This entry records a search among 14 crystals of three elements for a Debye temperature of 250.31 K, within 10.00 K. I run PET-OMat-S in UPET for one candidate at a time. For reference, here is the volume per atom of every candidate from earlier calculations.

| candidate | volume per atom (Å³) |
|---|---|
| Ga3CoCu (P3m1) | 14.5 |
| LaZnCu (Imm2) | 21.3 |
| InPd2Sb (Pmn2_1) | 20.0 |
| NbRuN2 (P2/m) | 10.4 |
| HfVW (Imma) | 17.3 |
| Fe2Pd3Pt3 (P4mm) | 14.8 |
| CaCuO2 (P4/mmm) | 12.0 |
| Hf3MoN4 (Imm2) | 11.2 |
| Ti3Ru2Mo (P4/mmm) | 15.0 |
| Si2SnC (Pmm2) | 17.9 |
| ScAl5N6 (P3m1) | 11.3 |
| Co3PtSi4 (R3) | 11.8 |
| ScAlAu (P6_3mc) | 18.6 |
| Lu2MgC2 (P-3m1) | 15.3 |

I rely on a trend seen in earlier results for crystals of three elements: those with a larger volume per atom mostly have a lower Debye temperature.

Starting with Co3PtSi4, I obtain a Debye temperature of 435.89 K.

To bring the value down I go to a larger volume per atom: Lu2MgC2 at 15.3 Å³ gives 310.91 K.

Going by a straight line through the last two results, the target lies near a volume per atom of 17.0 Å³. The closest remaining candidate is HfVW, at 17.3 Å³, which gives 250.98 K.

This is the crystal I was looking for.